Runs with LDA (VWN) in FLEUR are used to determine the pressure at which NaCl (rock salt) has a minimum direct gap of 5.5 eV, within 0.1 eV. Before these calculations, the structures had been relaxed using PBEsol. Results can only be obtained for 0, 2, 4 and 6 GPa.

Starting at 4 GPa, the result is 5.3 eV. The result falls short of the target, and a second point is needed to see which way to go. At 6 GPa the value is 5.5 eV. As this is within the tolerance around the target, the search ends.